At which pressure does the lattice parameter a of SrAl2Si2 (P-3m1) come to 4.188 Å, within 0.003 Å? The following runs with PW91 in GPAW settle this. The workflow can run calculations only at 0, 1, 2 and 3 GPa.

We start at 0 GPa and obtain 4.208 Å.

So far the result is too high, and pressure usually shortens the lattice parameters. The search therefore moves to 1 GPa, on the side that corrects this, and obtains 4.187 Å.

With that, the target is reached within the tolerance and the workflow stops.

An interpolation between the runs puts the exact value of 4.188 Å at about 0.95 GPa.